# Target band gap among crystals of space group C2

The aim is to find, among 11 crystals of space group C2, one with a band gap of 3.13 eV (tolerance 0.20 eV). Candidates are calculated one by one using r2SCAN in VASP 6.6.1. The crystal structures had been relaxed beforehand with PBEsol, not with the method used for these calculations.

The candidates and their previously known mean atomic mass are listed here.

| candidate | mean atomic mass (u) |
|---|---|
| Pb3As2O8 | 69.19 |
| Hf2SiGeO8 | 48.81 |
| LiIn5Te8 | 114.42 |
| Ti2SnO6 | 34.49 |
| In2Au2Te3O3 | 105.44 |
| ZrHfSi3Ge | 71.10 |
| Re2N3F3 | 58.93 |
| LaYSi2O7 | 36.00 |
| ScHf2AlO7 | 49.17 |
| Al3GaTe2Se2 | 70.48 |
| Y2TaNbO8 | 48.30 |

The choice was guided by earlier results for crystals of space group C2: where the mean atomic mass is higher, the band gap is mostly smaller. Hf2SiGeO8 is calculated first and gives 5.19 eV. With the result too high, the next choice is ZrHfSi3Ge, which has a higher mean atomic mass (71.10 u). The calculation gives 0.00 eV. Taking the last two results as points on a straight line places the target at a mean atomic mass near 57.66 u. With 58.93 u, Re2N3F3 is the nearest remaining candidate. It gives 0.00 eV. As the result falls short of the target, the next candidate has a lower mean atomic mass. ScHf2AlO7 (49.17 u) yields 4.56 eV. The search ended without a match. On the results gathered and the rule that guided the search, the wanted crystal should have a mean atomic mass between 49.17 u and 58.93 u, but none of the untried candidates falls in that range. The closest result was that of ScHf2AlO7, at 4.56 eV.